### Search over the pressure for a specified lattice parameter b in Si2Sn3Pb3 (Pmm2)

For Si2Sn3Pb3 (Pmm2), we look for the pressure giving a lattice parameter b of 4.493 Å, accepting results within 0.003 Å. The calculations use PBEsol in VASP 6.6.1. Calculations can be carried out only at 0, 0.5, 1 and 2 GPa, so any answer is restricted to these settings.

The first run, at 1 GPa, gives 4.478 Å. Because pressure usually shortens the lattice parameters and the current value is too low, the workflow selects 0.5 GPa as the next setting. It returns 4.493 Å. This meets the target of 4.493 Å within the tolerance, which concludes the search.